At what biaxial strain in the (001) plane does the mean nearest-neighbour distance of AlGa2N3 (Cmc2_1) reach 1.900 Å, to within 0.001 Å? We answer this with calculations using PBEsol in VASP 6.6.1. Calculations are possible at -2.4, -1.6, -0.8 and 0 %, but not at any setting in between.

At -2.4 %, the first calculation gives 1.885 Å. At this stage the value is too low. We know that stretching a crystal usually moves its atoms apart, so we move to -0.8 % and obtain 1.901 Å.

That is within the tolerance, so the search finishes after two runs. For exactly 1.900 Å, interpolation between the runs gives about -0.900 %.